## A wanted electron affinity among sheets that contain oxygen: search notes

Among 13 sheets that contain oxygen, I want the one whose electron affinity comes to 3.935 eV within 0.200 eV. The electron affinity is calculated with r2SCAN+rVV10 in the unnamed code, candidate by candidate.

Earlier calculations give the following mean nearest-neighbour distance for the candidates:

| candidate | form | mean nearest-neighbour distance (Å) |
|---|---|---|
| ZnWO4 | 2 layers | 1.842 |
| ZnPb2O3 | single layer | 2.146 |
| CrClO | 2 layers | 2.088 |
| ZnSn2O3 | single layer | 2.099 |
| HgSO4 | 2 layers | 1.596 |
| PbSeO3 | 2 layers | 1.830 |
| V2O5 | 2 layers | 1.684 |
| MgTiO3 | single layer | 1.908 |
| NiO2 | single layer | 1.855 |
| Tl2O | 2 layers | 2.523 |
| SnO | 5 layers | 2.216 |
| WMoO6 | 2 layers | 1.767 |
| MgMn2O8 | single layer | 1.627 |

Among sheets that contain oxygen, a larger mean nearest-neighbour distance has mostly gone with a smaller electron affinity in earlier results, so I let the mean nearest-neighbour distance guide my choice. Run 1 is NiO2, giving 6.918 eV. That is above the target. I move to a larger mean nearest-neighbour distance and take SnO (2.216 Å), which gives 4.054 eV. It matches 3.935 eV within the tolerance, so this is the crystal I wanted.